**Determination of the biaxial strain in the (0001) plane at which BN (P6_3/mmc) attains a target minimum direct gap**

The aim was to find the biaxial strain in the (0001) plane for which the minimum direct gap of BN (P6_3/mmc) equals 5.48 eV to within 0.01 eV. To this end, PBE0@PBE calculations were run with GPAW. The crystal structures had been relaxed beforehand with rVV10. Only the settings -1, 0, +1 and +2 % can be used for the runs.

The first run, at 0 %, gave 5.64 eV. With the value above the target and only one run available, a second point was required. At +2 %, 5.47 eV was obtained. This lies within the tolerance, and the search is ended. The setting at which exactly 5.48 eV would be obtained is estimated by interpolation at about +1.88 %.